Our aim was to tune the thickness of a film with (110) faces until the work function of ZrN (rock salt) came within 0.020 eV of 3.069 eV. All runs were done in CP2K 2026.2 with PBE. The geometries were relaxed first, using PBEsol, and then kept fixed for these calculations. The calculations could be done at 4.8, 6.4, 8.1 and 9.7 Å only.

The first run, at 8.1 Å, gives 2.807 eV. Since this is too low and we do not yet know which way the value changes, we also ran 6.4 Å, which gives 2.860 eV. Since the last step helped but did not reach the target, we continued to 4.8 Å, which gives 3.074 eV. That is within the tolerance, so the search stops here.